Using PBE in CP2K 2026.2, I went through 10 crystals of space group P4/mmm that contain tungsten one at a time to find one with a density of states near the Fermi level of 0.84 states/eV per atom, allowing 0.02 states/eV per atom. All structures had been relaxed with PBEsol first, and the calculations here were done on those.

I already had the mean atomic mass for all candidates:

```
candidate   mean atomic mass (u)
K2WSnO6                    47.67
CoW                       121.39
HfWO4                      71.05
TiCo2W                     87.39
MnCo2Ni2W5                120.94
TiAl5WMo                   57.82
ZnAlW2                    115.01
WSeO6                      44.85
PtIrW6                    186.29
K2ZrWSe6                   82.71
```

Earlier results for crystals of space group P4/mmm that contain tungsten showed that those with a higher mean atomic mass mostly had a higher density of states near the Fermi level, so I used that to guide the choice.

My first pick was CoW, with a result of 0.59 states/eV per atom. The result was below the target, so the next candidate needed a higher mean atomic mass. I chose PtIrW6 (186.29 u), which gave 0.83 states/eV per atom. With this crystal inside the tolerance, the search was complete after two runs.